# Setting the lattice parameter c of Mg2SiGeN4 (Pc) through the pressure

The task was to find, by calculation with r2SCAN in the unnamed code, the pressure at which Mg2SiGeN4 (Pc) has a lattice parameter c of 8.12 Å within 0.01 Å. Keep in mind that we can run it at 0, 2.5, 5 and 10 GPa, and at no other setting.

The first run, at 0 GPa, gave 8.26 Å.

The value so far is too high. Since pressure usually shortens the lattice parameters, the next setting belongs on the side that corrects this, so I tried 2.5 GPa, which gives 8.22 Å.

Going by a straight line through the last two points, the target should be reached near 8.8 GPa. The nearest available setting, 10 GPa, gave 8.13 Å.

This result is close enough to 8.12 Å, so no further runs are needed. The search took three runs in total.